Which pressure gives Si2GeC (P-6m2) a mean nearest-neighbour distance of 2.0924 Å, within 0.0006 Å? To find out, we ran rVV10 calculations in the unnamed plane-wave code at several settings. The calculations are restricted to the following settings: 0, 1, 2 and 3 GPa.

Starting at 0 GPa, we obtain 2.1057 Å. Because pressure usually brings the atoms closer together, a result that is too high tells us which side of the range to try next. We therefore choose 1 GPa and obtain 2.1006 Å. Drawing a straight line through the two most recent points gives roughly 2.6 GPa for the target. The closest setting we can use is 3 GPa, and it yields 2.0928 Å. The search is therefore complete after three runs.